Out of 16 crystals that contain calcium, which one has a band gap of 4.7 eV (within 0.2 eV)? To find out, we calculated the band gap for the candidates one after the other, using PBEsol in FLEUR. The geometries were relaxed first, using PBE, and then kept fixed for these calculations.

To guide the search, the table shows the known mean atomic mass of each candidate.

| candidate | mean atomic mass (u) |
|---|---|
| CaPd2As2 (I4/mmm) | 80.55 |
| CaGa2Sb2 (R-3m) | 84.61 |
| CaS (rock salt) | 36.07 |
| CaAg2IN (P4/mmm) | 79.34 |
| Ca2PbF6 (P-3m1) | 44.59 |
| RbCaYTe3 (Cmcm) | 99.54 |
| CaCo2Ge2 (I4/mmm) | 60.64 |
| CaGe2 (CdI2 type) | 61.78 |
| CaZrO3 (cubic perovskite) | 35.86 |
| Ca2MgCdF8 (Pmm2) | 30.74 |
| CaGa2As2 (R-3m) | 65.87 |
| Ca4BiSbO (I4mm) | 72.44 |
| Ca2TaInO6 (P4/mmm) | 47.19 |
| Ca3MgF8 (Pm-3m) | 24.71 |
| Ca4BiPO (I4mm) | 59.47 |
| Ca3Se2S (P-6m2) | 51.71 |

Previous results for crystals that contain calcium suggest that the mean atomic mass and the band gap tend to move in opposite directions: a higher mean atomic mass mostly means a smaller band gap. We let this guide our choice.

The first candidate is CaGa2Sb2, and its band gap comes out as 0.0 eV. That falls short of the target. Moving to a lower mean atomic mass, we tried CaZrO3 at 35.86 u, which gives 3.2 eV. This is too low, so next we tried a crystal with a lower mean atomic mass: Ca3MgF8, whose mean atomic mass is 24.71 u. It gives 6.2 eV. A linear estimate based on the last two results gives a mean atomic mass of about 30.29 u. Of the remaining crystals, Ca2MgCdF8 is closest at 30.74 u, and its result is 4.6 eV. So this is the crystal we were looking for.